# Search for the pressure at which TiRu (CsCl type) reaches a target density

It is to be determined at which pressure the density of TiRu (CsCl type) reaches 9.12 g/cm³, within 0.01 g/cm³. This is answered by calculations with LDA in Quantum ESPRESSO. Only the settings 0, 1.5, 3, 4.5 and 6 GPa are available for runs.

Starting at 0 GPa, the first result is 8.96 g/cm³. So far the result is too low. It is known that pressure raises the density. The search is therefore moved to 3 GPa, and 9.07 g/cm³ is obtained. The last two runs are joined by a straight line, which meets the target at roughly 4.4 GPa. A run at 4.5 GPa, the nearest available setting, yields 9.12 g/cm³. With this result inside the tolerance, the search is complete after three runs.